Runs with PBEsol in VASP 6.6.1 are made on 9 crystals that contain barium, one candidate at a time, to find one with a minimum direct gap of 1.515 eV to within 0.060 eV. For each candidate, the mean nearest-neighbour distance from previous calculations is listed below.

| candidate | structure | mean nearest-neighbour distance (Å) |
|---|---|---|
| BaCdSO | Cmcm | 2.43 |
| Ba2S3 | I4_1md | 2.67 |
| Ba2HfTiO6 | P4mm | 2.14 |
| Ba2LaSbO6 | Fm-3m | 2.24 |
| BaCaGa4O8 | Imm2 | 1.95 |
| BaZrS2F2 | P4mm | 2.51 |
| Ba2SbPO6 | Fm-3m | 2.03 |
| Ba2Ti3SnO9 | P4/mmm | 2.13 |
| BaAlAsO3F2 | P-62c | 1.97 |

The choice is steered by earlier results for crystals that contain barium, in which mean nearest-neighbour distance and minimum direct gap mostly move in opposite directions, a larger mean nearest-neighbour distance going with a smaller minimum direct gap.

1. We begin with BaAlAsO3F2. Its minimum direct gap is calculated as 2.538 eV.
2. Too high. Moving to a larger mean nearest-neighbour distance, we try Ba2LaSbO6 (2.24 Å), which gives 4.143 eV.
3. With Ba2LaSbO6 the value moved away from the target rather than towards it, which shows that mean nearest-neighbour distance is not the whole story. The search continues. Since that is too high, Ba2S3 is run next for its larger mean nearest-neighbour distance (2.67 Å). It gives 1.496 eV.

This crystal meets the target of 1.515 eV, so no further candidates need checking.